**Adjusting the biaxial strain in the plane normal to [001] to set the energy above the undeformed crystal of SnTe (rock salt)**

Calculations with r2SCAN in the unnamed code were made to find at which biaxial strain in the plane normal to [001] the energy above the undeformed crystal of SnTe (rock salt) would come to 2.6 meV/atom, with a tolerance of 0.8 meV/atom. Calculations could be performed at -3, -2.5, -2, -1.5, -1 and −0.5 %, and at these settings alone.

A first run was made at −0.5 %. It gave 0.7 meV/atom. So far the result had been too low. It is known that the energy rises as the crystal is deformed further. The search therefore moved to −1.5 %, and this gave 6.2 meV/atom. The target lay between the results at −1.5 % and −0.5 %, so the next run was made at −1 %, between the two. It gave 2.7 meV/atom. This lay within the tolerance of the target, and the search ended there after three runs.

The following table gathers all the runs in the order in which they were made.

| strain (%) | energy above the undeformed crystal (meV/atom) |
|---|---|
| −0.5 | 0.7 |
| −1.5 | 6.2 |
| −1 | 2.7 |